For WS2 (single layer), the aim was to find the biaxial strain in its plane at which the mean nearest-neighbour distance reaches 2.4078 Å, to within 0.0020 Å. The calculations were made with GFN1-xTB in tblite 0.8.0. Runs are possible only at the following settings: -1.5, 0, +1.5 and +3 %.

A first run at 0 % gave a value of 2.4173 Å. It is known that stretching a crystal usually moves its atoms apart. As the value was too high, the next run used −1.5 %, and the result was 2.4078 Å. As this is within the tolerance, no further runs were needed. The search took two runs in total.